## Finding the shear strain between [0001] and [11-20] at which NaLiNb2O6 (R3) reaches the wanted minimum direct gap

We look for the shear strain between [0001] and [11-20] at which NaLiNb2O6 (R3) has a minimum direct gap of 3.12 eV, within 0.01 eV. All runs use PBEsol in VASP. The available settings are limited to 0, +0.75, +1.5 and +2.25 %.

Run 1 at 0 % gives 3.16 eV. Since the first run, at an extreme setting, came out too high, settings on only one side are left. Next: +0.75 %, giving 3.12 eV. This is close enough to the target, and the search ends after two runs.